Target: a band gap of 1.9 eV (tolerance 0.1 eV) for Ca2PI (R-3m), adjusted through the pressure. Method: HSE06@PBE, GPAW. All crystal structures were relaxed beforehand with PBEsol. The computed settings are restricted to 0, 2, 4 and 8 GPa.

A first run was made at 4 GPa. It gives 2.1 eV. As the value is above the target and its dependence on the setting is not yet known, a further run was made at 0 GPa, yielding 2.4 eV. The last two results, connected by a straight line, meet the target at about 6.7 GPa. At 8 GPa, the closest available setting, the result is 1.9 eV. With this result inside the tolerance, the search is complete. It required three runs.